The task is to find the biaxial strain in the (001) plane at which W4Te7Se (Pm) has a mean nearest-neighbour distance of 2.7289 Å, to within 0.0007 Å. The mean nearest-neighbour distance is calculated with PBE+D3(BJ) in VASP. Runs are possible at 0, +1.5, +3 and +4.5 % and at no other setting.

A first run is made at 0 %, and it gives 2.7211 Å.

The value so far is too low. Since stretching a crystal usually moves its atoms apart, the next setting to try is +3 %, which gives 2.7326 Å.

From a straight line through the two latest points, the target should be near +2.0 %. At +1.5 %, the nearest possible setting, we get 2.7289 Å.

That result is close enough to 2.7289 Å, and the search stops after three runs.